For Si2Ge (Imm2), the pressure is varied until the calculated mean nearest-neighbour distance equals 2.360 Å within 0.001 Å. All runs use Tersoff in LAMMPS. Only the following settings can be evaluated: 0, 0.5, 1 and 2 GPa.

The search begins at 0 GPa, which gives 2.368 Å.

The value so far is too high. Since pressure usually brings the atoms closer together, the next run uses 1 GPa, which gives 2.360 Å. This is within the tolerance of the target, and the search ends.